**Finding a target minimum direct gap among films that contain antimony**

Among 11 films that contain antimony, a minimum direct gap of 1.3 eV (tolerance 0.1 eV) is sought. Each candidate is calculated in turn with PBEsol using the unnamed code. Earlier calculations give the mean nearest-neighbour distance of each candidate:

| candidate | crystal structure | film | mean nearest-neighbour distance (Å) |
|---|---|---|---|
| AlIn4Sb2P3(010) | Cm | 8.5 Å | 2.52 |
| Al4SbAsP2(11-20) | R3m | 4.0 Å | 2.36 |
| LiSbO3(11-20) | R-3 | 10.4 Å | 1.96 |
| GeSnSb2Te5(010) | Cm | 12.2 Å | 2.84 |
| Al2GaInSbAs3(010) | Cm | 4.2 Å | 2.46 |
| Al4SbAs3(10-10) | – | 14 Å, Sb at the surface | 2.47 |
| AlGa2SbAs2(11-20) | P3m1 | 4.1 Å | 2.44 |
| In2SbAs(110) | I-42d | 13.4 Å | 2.68 |
| GaIn2Sb3(11-20) | P3m1 | 4.5 Å | 2.70 |
| Al3Ga2Sb5(100) | C2 | 19.4 Å | 2.66 |
| GaSb(11-20) | wurtzite | 4.3 Å | 2.60 |

The choice follows a trend seen in earlier results for films that contain antimony: where the mean nearest-neighbour distance is larger, the minimum direct gap is mostly smaller.

1. Starting with Al4SbAsP2(11-20) gives a minimum direct gap of 1.9 eV.
2. The value is above the target, so GaSb(11-20) comes next. Its mean nearest-neighbour distance, 2.60 Å, is larger, and its result is 1.3 eV.

This is the crystal sought, and the search ends.